For WSeS (P6_3mc), the shear strain between [1-100] and [11-20] is sought at which the mean nearest-neighbour distance equals 2.4381 Å to within 0.0010 Å. Each run uses PBE+D3(BJ) in VASP 6.6.1. The available settings are limited to 0, +1.5, +3 and +4.5 %.

At 0 %, the first run yields 2.4522 Å.

Settings on only one side remain after the first run, at an extreme setting, returned a value that is too high. Running +1.5 % next gives 2.4468 Å.

The last two runs, joined by a straight line, point to about +3.9 %. At +4.5 %, the nearest available setting, the result is 2.4362 Å.

Since the results at +1.5 % and +4.5 % bracket the target, a run at +3 % follows. It gives 2.4414 Å.

None of the available settings gives a result within the tolerance. The target 2.4381 Å lies between the results of the neighbours +3 % and +4.5 %. The closer one is +4.5 %, at 2.4362 Å. A linear estimate places the target at about +4.0 %.